## Finding the share of Al replaced by Sc that gives AlAgO2 (R-3m) the wanted band gap

This search concerns AlAgO2 (R-3m). We want the share of Al replaced by Sc at which its band gap is 1.843 eV, within 0.060 eV. All runs use LDA in SIESTA. You can run the calculation at 0, 33.3, 66.7 and 100 %, but at no other setting.

We start at 66.7 %. The result is 2.011 eV. Too high. With only one run, the direction is unknown. So we try 33.3 % next and get 1.730 eV. Settings 33.3 % and 66.7 % sit next to each other. The target 1.843 eV falls between their results. Neither is close enough. The nearer one is 33.3 %, with 1.730 eV. Drawing a line between them, we reach the target at about 47 %.